## Finding the biaxial strain in the (0001) plane that gives GaInSe2 (R3m) a specified volume per atom

The task is to find the biaxial strain in the (0001) plane at which the volume per atom of GaInSe2 (R3m) reaches 26.06 Å³, within 0.04 Å³. This is answered by calculations with PBE+D3(BJ) in GPAW. Calculations can be carried out only at the following settings: -2.4, -1.6, -0.8 and 0 %.

Starting at 0 %, the calculation gives 26.64 Å³. With the value too high, the choice of the next setting follows from physics: stretching a crystal usually gives it more volume. The run at -1.6 % gives 26.07 Å³. This lies within the tolerance of the target value, and no further runs are needed.